The task is to find, among 9 crystals of space group Cm, a crystal whose bulk modulus is 40 GPa to within 2 GPa. I run PBE calculations in CP2K for one candidate after another.

I start from the mean nearest-neighbour distance of each candidate, known from earlier calculations:

\begin{tabular}{lr}
\hline
candidate & mean nearest-neighbour distance (Å) \\
\hline
Al3In2SbAs4 & 2.540 \\
SiGe3Pb2 & 2.548 \\
Pb2SeS & 2.913 \\
Cs2Sn4Br5Cl5 & 2.867 \\
CuAgGeTe3 & 2.647 \\
SiGe & 2.400 \\
SiSnPb & 2.727 \\
Si4Ge5Sn & 2.439 \\
Ge5Pb3 & 2.612 \\
\hline
\end{tabular}

Among crystals of space group Cm, a larger mean nearest-neighbour distance mostly goes with a lower bulk modulus, as earlier results show. This tells me which candidate to try. For Si4Ge5Sn, the first crystal I calculate, the result is 66 GPa. That is too high, so I turn to a crystal with a larger mean nearest-neighbour distance: CuAgGeTe3, whose mean nearest-neighbour distance is 2.647 Å. It gives 43 GPa. A straight line through the last two results puts the target at a mean nearest-neighbour distance of about 2.674 Å. Of the crystals left, SiSnPb comes nearest, with 2.727 Å, and it gives 39 GPa. This crystal meets the requirement, so no further candidates need to be checked.